This report tracks a search among 9 crystals of space group I4/mmm for an electronic permittivity of 4.553 within 0.040, using PBE in the unnamed plane-wave code, one candidate per run. The table lists the minimum direct gap of each candidate as obtained in earlier calculations.

<table>
<tr><th>candidate</th><th>minimum direct gap (eV)</th></tr>
<tr><td>Rb3Na2Br5</td><td>3.8</td></tr>
<tr><td>K3Na2Br5</td><td>4.0</td></tr>
<tr><td>Na4MgTe2Cl2</td><td>1.4</td></tr>
<tr><td>Cs2RbBr3</td><td>4.2</td></tr>
<tr><td>CdPb2F6</td><td>4.1</td></tr>
<tr><td>SrCa2F6</td><td>7.1</td></tr>
<tr><td>Cs2RbCl3</td><td>4.8</td></tr>
<tr><td>SrPb2F6</td><td>4.5</td></tr>
<tr><td>Cs2RbF3</td><td>5.4</td></tr>
</table>

Earlier results show that for crystals of space group I4/mmm the minimum direct gap and the electronic permittivity mostly move in opposite directions: a larger minimum direct gap, a lower electronic permittivity. The choice follows this rule. The first calculation, for Cs2RbBr3, gives 2.490. Since the value is too low, we pick Na4MgTe2Cl2, whose minimum direct gap is smaller at 1.4 eV. The result is 4.579. This crystal fits the target within tolerance, so the search stops here.